Among 13 crystals that contain tin, we seek one whose minimum direct gap is 0.65 eV, to within 0.04 eV. Runs in PySCF 2.15.1 with LDA give the minimum direct gap candidate by candidate. The crystal structures come from an earlier relaxation with PBE+D3(BJ).

Already known for each candidate is the mean atomic mass, listed here:

```
candidate	mean atomic mass (u)
MgSnO2 (P4mm)	44
Sn4SeS7 (Pm)	65
SnSeS (P6_3mc)	77
Sn3Se4S2 (P3m1)	82
Sn2Se3S (Pm)	84
PtSnSe2S2 (Pm)	89
Sn3Se4S2 (P-3m1)	82
Sn3PbO4 (P4mm)	78
SnSeS (C2/m)	77
Sn2SeS3 (Pmc2_1)	69
Pt3SnS8 (P-3m1)	80
PtSnS4 (C2/m)	74
SnSeS (P-3m1)	77
```

The choice follows a trend seen in earlier results for crystals that contain tin. Those with a higher mean atomic mass mostly have a smaller minimum direct gap.

We start with Sn4SeS7. Its minimum direct gap comes out as 0.74 eV. The value is too high. Next comes Sn2SeS3, with a higher mean atomic mass of 69 u, and it gives 0.63 eV. This crystal is the one the search looks for, and the search ends after two runs.